### Screening crystals of space group Imm2 for a wanted value of estimated Vickers hardness

Here I look among 8 crystals of space group Imm2 for one with an estimated Vickers hardness of 9.20 GPa within 0.20 GPa, calculating each candidate in turn with PET-MAD-S 1.6 in UPET. For each candidate I already know the bulk modulus from earlier calculations:

```
candidate     bulk modulus (GPa)
Al4GaP4N                      91
Ga3AsPN                       97
Al2In3Sb3As2                  52
In3AsPN                       79
Ga5Sb3P2                      58
Ga3SbAsP                      62
In3AsP2                       62
Al3AsPN                      101
```

Earlier results for crystals of space group Imm2 show that those with a higher bulk modulus mostly have a higher estimated Vickers hardness. I use this to choose the next candidate. My first choice is Al2In3Sb3As2, which gives 3.90 GPa. The result is below the target. Next I try Al3AsPN, whose bulk modulus is higher (101 GPa), and obtain 9.07 GPa. This is the crystal I was looking for, found after two runs.